### Identifying a crystal with a prescribed volume per atom among crystals of space group I-42d

This section searches 15 crystals of space group I-42d for one whose volume per atom equals 13.3 Å³, allowing a deviation of 0.9 Å³. Each candidate is calculated separately in UPET with PET-OMat-S. Values of the mean atomic mass, available beforehand for every candidate, are collected in the table below.

| candidate | mean atomic mass (u) |
|---|---|
| LaY3Al8 | 52 |
| Lu2GeTe | 138 |
| HfSi2N4 | 42 |
| SiGeN2 | 32 |
| In2AsN | 80 |
| CdSiP2 | 51 |
| MgHgTe2 | 120 |
| InAlSb2 | 96 |
| LiInSe2 | 70 |
| BeGeP2 | 36 |
| AlInAs2 | 73 |
| Zn2TeSe | 84 |
| MgHfN2 | 58 |
| GaInN2 | 53 |
| MgSiAs2 | 51 |

In selecting candidates, use is made of the observation, based on earlier results for crystals of space group I-42d, that a higher mean atomic mass is mostly associated with a larger volume per atom.

The calculation for Lu2GeTe, taken first, gives 36.0 Å³. Since the result exceeds the target, the next candidate is chosen with a lower mean atomic mass. This is GaInN2, with a mean atomic mass of 53 u, and its calculation yields 13.8 Å³. With this result, the crystal sought has been found, the target of 13.3 Å³ having been met after two runs.